The task: find the strain along [110] under uniaxial stress at which SiO2 (rutile) has a band gap of 8.018 eV, within 0.010 eV. We calculate with G0W0@LDA in ABINIT. PBEsol supplies the relaxed structures on which these calculations rest. The answer has to come from a fixed set of settings, because runs are possible only at -3.6, -2.4, -1.2 and 0 %.

Our first setting is -1.2 %. It gives 8.133 eV. The result is above the target. To find the direction, we run at -2.4 % as well, and obtain 8.235 eV. A linear estimate from the last two runs points to about +0.2 %. We run at 0 %, the closest setting we have, and get 8.012 eV. We are now within the tolerance, so no further run is needed. The search takes three runs in total.